The aim is to find which of 9 crystals of space group F-43m that contain silver has an elastic constant C44 of 17.80 GPa, within 1.00 GPa. The elastic constant C44 is calculated for one candidate at a time with PBEsol in GPAW. The table below lists the formation energy of every candidate, taken from earlier calculations.

| candidate | formation energy (eV/atom) |
|---|---|
| Na2AgSn | -0.138 |
| LiInAgPd | -0.403 |
| Li2AgPb | -0.299 |
| LiAgPtSn | -0.438 |
| Li2CdAg | -0.233 |
| Li2InAg | -0.318 |
| TiAlAgIr | -0.498 |
| Li2AlAg | -0.248 |
| CaLiAlAg | -0.164 |

Among crystals of space group F-43m that contain silver, a higher formation energy has mostly come with a lower elastic constant C44 in earlier results. The search used this to decide which candidate to try. The first calculation, for Li2AgPb, gives 40.05 GPa. Because this is too high, we move to a higher formation energy and calculate CaLiAlAg, whose formation energy is -0.164 eV/atom. This gives 17.55 GPa. This crystal meets the target within the tolerance, which ended the search after two runs.